Which of 13 crystals of space group P4/mmm reaches a formation energy of -1.71 eV/atom, within 0.09 eV/atom? Each candidate is calculated in turn with SevenNet-l3i5 in SevenNet. Earlier calculations supply the mean nearest-neighbour distance of the candidates, which the table below collects.

```
candidate	mean nearest-neighbour distance (Å)
SnPbSeS	3.01
LaGa2BiO6	2.11
Ba2SnPbO6	2.28
Mg2SnPBr3	2.80
Al4CuRu	2.52
ZrTiC2	2.27
GaInTe2	3.07
Zn6TeSe2S3	2.56
SrCaRu2O6	2.13
ZrHfO4	2.21
LiLaRu2O6	2.12
CoNi6Pt	2.49
Ca2TiSnO6	2.12
```

The choice is guided by earlier results for crystals of space group P4/mmm, in which the formation energy is mostly higher where the mean nearest-neighbour distance is larger.

For CoNi6Pt, the first candidate, the formation energy comes out as -0.02 eV/atom. Since the result lies above the target, the next candidate should have a smaller mean nearest-neighbour distance. The choice is LaGa2BiO6 (2.11 Å), giving -1.97 eV/atom. Drawn through the last two results, a straight line meets the target at a mean nearest-neighbour distance of about 2.16 Å. Nearest among those left is SrCaRu2O6, at 2.13 Å. It yields -1.69 eV/atom. This crystal is therefore the one sought, found after three runs.